Task: find the pressure at which the band gap of Zr2HfTiO8 (Pmm2) reaches 3.30 eV, within 0.01 eV. Calculations with PBEsol+U in SIESTA 5.4.2 answer this. Before these calculations, all structures had been relaxed with LDA. The available settings are 0, 2.5, 5 and 10 GPa, and nothing in between can be run.

Starting at 0 GPa yields 3.18 eV. Already at an end of the range, the first run gave a value that is too low. That leaves settings on one side only. Next is 5 GPa, which gives 3.24 eV.

A straight line through the last two runs reaches the target near 10.0 GPa. The nearest available setting is 10 GPa, which gives 3.30 eV. That is within the tolerance of the target, so the search ends.